Which of the films with (001) faces has the wanted ionisation energy

Problem: which of 12 films with (001) faces has an ionisation energy of 4.2 eV, within 0.1 eV? The ionisation energy is calculated with PBE in Quantum ESPRESSO 7.5, one candidate at a time.

The band gap of each candidate is known from earlier calculations:

```
candidate	crystal structure	film	band gap (eV)
ZrTiO4(001)	P2/c	10.3 Å	2.345
ScN(001)	rock salt	4.5 Å	0.523
Si5Se2O8(001)	–	9 Å, Se at the surface	2.426
Ge(001)	diamond	13.0 Å, H-capped	0.613
NaH(001)	rock salt	21.6 Å	3.271
Al4GeO8(001)	C2/m	15.2 Å	1.883
ZnF2(001)	rutile	6.3 Å	3.854
Ti3Se2O4(001)	–	7 Å, Se at the surface	0.647
Si4Ge(001)	C2/m	8.3 Å, H-capped	1.512
GeSnO4(001)	P2_1/c	7.7 Å	1.155
SrCuO2(001)	Cmcm	4.0 Å	0.420
Si3Ge(001)	Cmcm	3.9 Å, H-capped	2.146
```

Earlier results for films with (001) faces show that those with a larger band gap mostly have a higher ionisation energy. This guides the choice of the next candidate.

The search begins with Ge(001), which gives 4.6 eV. To bring the value down, SrCuO2(001) is taken next, since its band gap is smaller (0.420 eV). The result is 4.2 eV. Here the crystal meets the target of 4.2 eV, and no further candidates need checking.